We search 13 crystals of three elements for a crystal with a transverse speed of sound of 1.874 km/s, accepting deviations up to 0.080 km/s. Each candidate is calculated separately with SevenNet-l3i5 in SevenNet 0.13.0. The candidates are listed below together with their mean atomic mass, which is known beforehand.

```
candidate	structure	mean atomic mass (u)
AlCu2Ir	Cmmm	87
W3SeO12	R-3	51
Ba4CaO5	I4/m	67
Al5CoCu	Cm	37
HfGeO3	cubic perovskite	60
Zr6In2Ni	P-62m	93
Ag2SiSe3	Cmc2_1	80
Mg5TeS4	I4/m	38
La3SnO	Pm-3m	110
GaCo2As	P2_1	66
FeNi2Pt	Pmm2	92
Mg4Ta2O9	P3	40
Ta3Al3N8	Pm	53
```

Since earlier results for crystals of three elements show a lower transverse speed of sound mostly accompanying a higher mean atomic mass, this relation serves as a guide in the search.

1. The search starts with W3SeO12, whose transverse speed of sound is calculated to be 3.757 km/s.
2. This is too high, so the next candidate should have a higher mean atomic mass. We choose La3SnO, whose mean atomic mass is 110 u, and obtain 1.535 km/s.
3. From the last two results on a straight line, the target lies at about 101 u in mean atomic mass. The run on Zr6In2Ni (93 u) gives 1.823 km/s.

Since the value falls inside the tolerance, the search ends here with this crystal as the one sought.